## Tuning the lattice parameter a of MgO (rock salt) by share of O replaced by Se

The target is a lattice parameter a of 5.27 Å for MgO (rock salt), to within 0.06 Å. The setting varied is share of O replaced by Se, and each run uses LAK in VASP 6.6.1. Runs exist for 0, 25, 75 and 100 % only.

At 25 %, the starting point, the result is 4.65 Å.

This is too low. A single run does not show which way to go, so a second run is made at 0 %. It gives 4.20 Å.

On a straight line through the previous two results the target falls at about 59 %. Running at 75 %, the nearest setting, gives 5.27 Å.

Here the result is close enough to 5.27 Å to fall within the tolerance, which ends the search.